### Searching among crystals of four elements for a target volume per atom

This section seeks, among 11 crystals of four elements, one whose volume per atom is 35.00 Å³ within 0.50 Å³. Each candidate is calculated in turn with PBEsol in the unnamed code.

Each candidate's mean atomic mass is known in advance, as the following table shows.

\begin{tabular}{lrr}
\hline
candidate & structure & mean atomic mass (u) \\
\hline
Rb2LiTlF6 & Fm-3m & 50 \\
LaRuPO & P4/nmm & 72 \\
Tl2HgSiSe4 & I-42m & 119 \\
Rb2ScAgCl6 & Fm-3m & 54 \\
BaAg2GeS4 & I-42m & 69 \\
BaGaGeH & P3m1 & 70 \\
Rb2KGaF6 & Fm-3m & 39 \\
Al8B4P9N3 & P1 & 24 \\
Ca5EuH9Br3 & P1 & 33 \\
Cs2AgBiBr6 & Fm-3m & 106 \\
BaCuSF & P4/nmm & 63 \\
\hline
\end{tabular}

The choice of the next candidate draws on earlier results for crystals of four elements: there, a higher mean atomic mass mostly accompanies a larger volume per atom.

Starting with Rb2ScAgCl6, the calculation gives 26.83 Å³.

Too low a result points to a higher mean atomic mass, and Cs2AgBiBr6, at 106 u, is calculated next, yielding 35.00 Å³.

This crystal is therefore the one that was sought.